Calculations with PBEsol in VASP serve to locate the biaxial strain in its plane at which HfSn2SeS5 (single layer) reaches an electron affinity of 5.409 eV, within 0.010 eV. The available settings were limited to -2.4, -1.2, 0, +1.2 and +2.4 %.

The first run, at +2.4 %, gives 5.694 eV.
Starting at the edge of the range produced a result that was too high. The search therefore continues on the one remaining side with 0 %, for which the calculation gives 5.567 eV.
According to a straight line through the two latest runs, the target should be met near -3.0 %. The nearest setting, -2.4 %, gives 5.404 eV.
That result lies close enough to 5.409 eV, so no further run is needed.

The table that follows gives every run in the sequence in which it was carried out.

```json
[
  {"strain (%)": 2.4, "electron affinity (eV)": 5.694},
  {"strain (%)": 0, "electron affinity (eV)": 5.567},
  {"strain (%)": -2.4, "electron affinity (eV)": 5.404}
]
```